We sought to identify which of 8 crystals that contain iron has a net spin moment per atom of 1.22 μB, to within 0.05 μB, by calculating the net spin moment per atom of one candidate at a time with LDA in PySCF 2.15.1. Structural relaxation had been performed separately, using r2SCAN, before the properties were calculated. Earlier calculations provide the density of states near the Fermi level of each candidate. These are collected in the following table.

```
candidate	structure	DOS within 0.2 eV of the Fermi level (states/eV per atom)
Sr2HfFeO6	Fm-3m	0.4
Fe2CoPb	F-43m	0.9
Sr2ZrFeO6	Fm-3m	0.4
GaFe2Co	F-43m	0.9
Fe2CoGe	F-43m	0.6
Sr2FeSnO6	Fm-3m	0.2
Fe2CoSn	F-43m	0.8
Fe2CoSi	F-43m	0.5
```

Earlier data for crystals that contain iron suggest that the density of states near the Fermi level and the net spin moment per atom vary together: where the density of states near the Fermi level is higher, the net spin moment per atom is mostly larger as well. The choice of candidates followed this pattern. For the first candidate, Fe2CoPb, the calculation gave 1.57 μB. The result lies above the target. The next candidate, Fe2CoSn, has a lower density of states near the Fermi level (0.8 states/eV per atom) and gave 1.46 μB. A linear estimate based on the two latest results puts the target near a density of states near the Fermi level of 0.6 states/eV per atom. The nearest remaining candidate is Fe2CoGe, with 0.6 states/eV per atom, which yielded 1.31 μB. Linear estimation from the two most recent results points to a density of states near the Fermi level of about 0.5 states/eV per atom. Among the remaining crystals, Fe2CoSi, with 0.5 states/eV per atom, is closest and gave 1.23 μB. This crystal thus satisfies the target of 1.22 μB and concludes the search.